### Locating the biaxial strain in the (110) plane at which PbTiO3 (I4/m) attains a given band gap

Calculations with r2SCAN in the unnamed plane-wave code are used to locate the biaxial strain in the (110) plane at which the band gap of PbTiO3 (I4/m) reaches 2.788 eV to within 0.005 eV. The geometries were taken from a preceding relaxation with PBE. Runs are limited to -2.25, -1.5, -0.75 and 0 %, and no intermediate settings are available.

The first run, at 0 %, gives 2.754 eV.

A value that is too low at the outermost setting leaves only one direction for the search. The next run therefore used -0.75 %, and the value obtained was 2.787 eV.

The target value is thus reached within the tolerance, and the search ends at this point.